**Screening crystals of space group P6_3mc for a target elastic constant C13**

The candidates are 9 crystals of space group P6_3mc. The goal is an elastic constant C13 of 125.46 GPa, within 4.00 GPa. Each candidate is calculated separately with PBEsol in VASP 6.6.1.

The table below gives the known mean nearest-neighbour distance of each candidate. The values are taken from earlier calculations.

\begin{tabular}{lr}
\hline
candidate & mean nearest-neighbour distance (Å) \\
\hline
MgHgSe2 & 2.6013 \\
SiSn & 2.5918 \\
HgZnTe2 & 2.6793 \\
TaNiGe & 2.4592 \\
MoSiC2 & 1.9251 \\
CaAuAs & 2.7354 \\
LiMgSb & 2.8482 \\
HgCdTe2 & 2.8151 \\
NaSnAs & 2.8071 \\
\hline
\end{tabular}

Earlier results cover crystals of space group P6_3mc. They show that a larger mean nearest-neighbour distance mostly comes with a lower elastic constant C13. The workflow uses this to pick candidates. The first calculation is for LiMgSb. The elastic constant C13 is 16.85 GPa. Since the value is too low, the next crystal needs a smaller mean nearest-neighbour distance. MoSiC2 has a mean nearest-neighbour distance of 1.9251 Å. Its calculated value is 124.00 GPa. This crystal is the one that was looked for. The search ends here.